### The shear modulus of crystals that contain carbon and selection of a candidate with the target value

Among 9 crystals that contain carbon, the one with a shear modulus of 64.33 GPa, within 5.00 GPa, was sought. The shear modulus was calculated for one candidate at a time at the PET-OMat-S level with UPET. Earlier calculations provide the formation energy for every candidate. These values are given below.

| candidate | structure | formation energy (eV/atom) |
|---|---|---|
| PrRh3C2 | P6/mmm | −0.014 |
| ZrHf2MoC4 | C2/m | −0.729 |
| MgNi3C | Pm-3m | −0.164 |
| Sc4CN3 | Pm-3m | −1.506 |
| Hf2Si2Ge3C | Fmm2 | 0.179 |
| Hf2TiNb2C2N3 | Imm2 | −1.205 |
| TaSi6C7 | R3m | −0.155 |
| HfSiC2 | P-4m2 | −0.023 |
| Hf3CN2 | P-3m1 | −1.586 |

The choice of the next candidate was based on earlier results for crystals that contain carbon, according to which a higher formation energy is mostly accompanied by a lower shear modulus. Initially, Hf2TiNb2C2N3 was calculated, and its shear modulus was found to be 144.87 GPa. The result lay above the target. Accordingly, a candidate with a higher formation energy was selected, namely MgNi3C (−0.164 eV/atom), which gave 67.43 GPa. Since this result lies within the tolerance, the search was concluded with this crystal.